Finding the thickness of a film with (010) faces that gives ZrHf3CN (Amm2) a chosen mean nearest-neighbour distance

For ZrHf3CN (Amm2), the question is which thickness of a film with (010) faces brings the mean nearest-neighbour distance to 2.1974 Å within 0.0010 Å. Calculations with PBEsol in VASP were used to find out. In practice, runs were possible at the following settings and no others: 3.8, 7.5, 11.3 and 15.1 Å.

I started at 11.3 Å, which gives 2.2151 Å. This is too high. One result is not enough to tell which way to move, so a second run was done at 3.8 Å, and it gives 2.1978 Å. This is close enough to 2.1974 Å to meet the tolerance, and so the search ended.